We are looking for a crystal among 11 films with (100) faces that contain chlorine whose ionisation energy is 5.70 eV, to within 0.08 eV. Each candidate is calculated with PBEsol in VASP 6.6.1, one after the other. Earlier calculations already give the band gap for every candidate. These values are collected here.

```
candidate,crystal structure,film,band gap (eV)
Cs3H3Cl2F4(100),–,"9 Å, Cl at the surface",4.90
Ga2AsCl(100),Pmn2_1,8.0 Å,1.21
Sr2FeClO3(100),P4/nmm,3.9 Å,0.56
K3Na2Cl5(100),Immm,6.2 Å,4.00
Al2Ga2SbP2Cl3(100),–,"10 Å, Sb at the surface",1.31
LaClO(100),P4/nmm,4.1 Å,4.69
BaSrH2Cl2(100),–,"9 Å, Sr at the surface",3.85
Li3ICl2(100),I4/mmm,11.6 Å,3.23
PbClF(100),P4/nmm,4.1 Å,3.71
Mg3H2I2Cl2(100),–,"7 Å, I at the surface",2.48
Na2MgCl4(100),Pbam,13.7 Å,3.98
```

A useful guide comes from earlier results for films with (100) faces that contain chlorine: where the band gap is larger, the ionisation energy is mostly higher as well. For the first candidate, Na2MgCl4(100), the result is 6.74 eV. That is too high, so the next candidate should have a smaller band gap. We chose Mg3H2I2Cl2(100), whose band gap is 2.48 eV, and it gives 5.66 eV. With this value inside the tolerance, the search is complete and this crystal is the answer.